Using GFN1-xTB in tblite, the Debye temperature was computed candidate by candidate to find, among 11 crystals of space group Imm2, one at 232.2 K within 8.0 K. The table below gives the known mean atomic mass of each candidate.

```
candidate  mean atomic mass (u)
Ga2InAs3                  79.84
AlGa2As2P                 57.87
Al2InAsP2                 50.94
Ga2InP3                   57.86
B5As2N3                   24.59
Al5As2P3                  37.77
SiSn                      73.40
Al2In3P5                  55.33
Si3Ge5Sn2                 68.48
In5As2P3                  81.69
Si5Sn                     43.19
```

Previous results on crystals of space group Imm2 showed the mean atomic mass and the Debye temperature mostly moving in opposite directions, those with a higher mean atomic mass having a lower Debye temperature. This guided the search.

The search started with Al2InAsP2 and obtained 323.4 K. To lower the result, we selected Ga2InP3, whose mean atomic mass of 57.86 u was higher, and obtained 341.6 K. Contrary to the guiding tendency, the result for Ga2InP3 moved away from the target. Factors other than the mean atomic mass evidently played a role, and the search continued. As the result was too high, Si3Ge5Sn2 followed, with a higher mean atomic mass of 68.48 u. It gave 302.4 K. Since the value exceeded the target, the next candidate was chosen with a higher mean atomic mass. The calculation for Ga2InAs3 (79.84 u) yielded 244.5 K. The result exceeded the target, so a candidate with a higher mean atomic mass was calculated next. For In5As2P3, with 81.69 u, the result was 225.8 K. This crystal was accordingly the one sought, and no further candidates were examined after five runs.